We look for the pressure at which CdO (CsCl type) has a mean nearest-neighbour distance of 2.4622 Å, within 0.0030 Å, and run r2SCAN-L calculations in VASP 6.6.1 to find it. For this question, the data set offers runs at 0, 3, 6 and 12 GPa and nowhere else.

The search begins at 0 GPa, which gives 2.5235 Å. The current value is too high, and pressure usually brings the atoms closer together. The search therefore continues with 6 GPa, where it finds 2.4911 Å. The last two runs, joined by a straight line, point to about 11.4 GPa. The closest available setting, 12 GPa, gives 2.4640 Å. That matches the target of 2.4622 Å within the tolerance, and the search ends after three runs.